**Lattice parameter c of LiCuAgS2 (I-4m2) as a function of pressure**

At which pressure does the lattice parameter c of LiCuAgS2 (I-4m2) reach 11.6473 Å, within 0.0100 Å? Calculations with PBEsol in CP2K 2026.2 answer this. The available settings are limited to 0, 2, 4 and 8 GPa.

At 0 GPa, the first result is 11.8072 Å.

So far the value was too high. The next setting, 4 GPa, lies on the side indicated by the fact that pressure usually shortens the lattice parameters. Its result was 11.6500 Å. The value is close enough to the target, so no further run is needed. The search took two runs.